Target minimum direct gap within crystals with the wurtzite structure

Which of these 10 crystals with the wurtzite structure has a minimum direct gap of 2.331 eV, give or take 0.100 eV? We work through them one by one with r2SCAN+rVV10 runs in VASP. Each candidate's volume per atom is known from previous calculations and listed below.

| candidate | volume per atom (Å³) |
|---|---|
| InAs | 28.177 |
| PbO | 21.097 |
| GaN | 11.365 |
| SnO | 19.709 |
| ZnO | 11.788 |
| AlSb | 29.325 |
| AlP | 20.393 |
| SiSn | 27.121 |
| AlAs | 22.743 |
| AlN | 10.351 |

In earlier results for crystals with the wurtzite structure, those with a larger volume per atom mostly showed a smaller minimum direct gap. So we lean on the volume per atom when choosing.

We started with SiSn. Its minimum direct gap comes out at 0.431 eV. That falls short. Trying a smaller volume per atom with SnO (19.709 Å³) gives 1.464 eV. From a straight line through the last two results, we'd want a volume per atom near 13.488 Å³. ZnO comes nearest (11.788 Å³) and gives 1.180 eV. Not what the rule of thumb predicted: ZnO is further off. Volume per atom isn't everything here. On to the next. As the value was too low, I moved to AlN, whose volume per atom of 10.351 Å³ is smaller. It gave 4.923 eV. Drawing a straight line through the two latest points suggests a volume per atom near 11.346 Å³. So next is GaN (11.365 Å³): 2.314 eV. This one fits 2.331 eV within the tolerance, so the search ends here after five runs.